We look for the biaxial strain in the (001) plane at which PtSb2 (Pa-3) has a volume per atom of 23.429 Å³, within 0.020 Å³, using SevenNet-0 in SevenNet. We can run the calculations at -2.25, -1.5, -0.75 and 0 %, and at no other settings.

Starting at 0 %, we get 23.552 Å³. The value so far is too high. Since stretching a crystal usually gives it more volume, the next run uses -1.5 %, which gives 23.309 Å³.

A straight line through the two latest results hits the target at about -0.76 %. The closest setting is -0.75 %, with a result of 23.428 Å³. This is within the tolerance, so the search ends here.